Selecting among crystals of two elements by minimum direct gap

Calculations with rev-vdW-DF2 in VASP determine the minimum direct gap of 14 crystals of two elements, one at a time, until one comes to 2.783 eV, within 0.200 eV. The crystal structures were relaxed beforehand with r2SCAN. The candidates and their known mean atomic masses are:

```
candidate	structure	mean atomic mass (u)
Nb2O5	I4/mmm	38.0
ZnS	P6_3mc	48.7
MgF2	rutile	20.8
BaCl2	Pnma	69.4
ZrO2	Pca2_1	41.1
SiGe4	C2/m	63.7
HfO2	Pca2_1	70.2
SiGe	Cm	50.4
PbS	rock salt	119.6
RhP2	P2_1/c	55.0
SiO2	P6_222	20.0
SiO2	I-42d	20.0
SiS2	I-42d	30.7
BP	zinc blende	20.9
```

The choice among crystals of two elements is guided by earlier results. Within crystals of two elements, a higher mean atomic mass mostly comes with a smaller minimum direct gap. For ZrO2, the first candidate, the minimum direct gap comes out as 3.982 eV. With the value too high, the next candidate is SiGe, with a higher mean atomic mass (50.4 u). It yields 1.002 eV. A straight line through the last two points suggests a mean atomic mass of about 44.8 u, so ZnS, with 48.7 u, is next. It gives 2.058 eV. Closest result: ZnS, with 2.058 eV. According to the results and the search rule, the wanted mean atomic mass lies between 41.1 u and 48.7 u. None of the untried candidates has a value there.